At which biaxial strain in the plane normal to [001] does YN (rock salt) have a pressure of -1.4 GPa? A deviation of up to 0.4 GPa is accepted. The search uses PBEsol calculations run in the unnamed plane-wave code. The set of accessible settings is limited to -2.5, -2, -1.5, -1, -0.5, +0.5, +1, +1.5, +2, +2.5 and +3 %.

The first setting is -1 %. It yields 2.8 GPa.

Status: the value is too high. Known relation: stretching a crystal lowers the pressure in it. Next setting: +0.5 %. Result: -1.3 GPa. The tolerance is met. The search concludes with two runs in total.